## Finding the pressure that gives GaCuO2 (R-3m) a chosen elastic constant C44

We ask at which pressure the elastic constant C44 of GaCuO2 (R-3m) reaches 20.6 GPa, within 0.8 GPa, and answer with PET-OMAD-S calculations in UPET. We restrict the search to 0, 5, 10, 15 and 20 GPa, since these are the only settings at which a run is possible.

The first run, at 15 GPa, gives 12.1 GPa. The value lies below the target. A single run gives no direction, so we add a second run at 5 GPa, which gives 20.5 GPa. With this value inside the tolerance, the search is complete after two runs.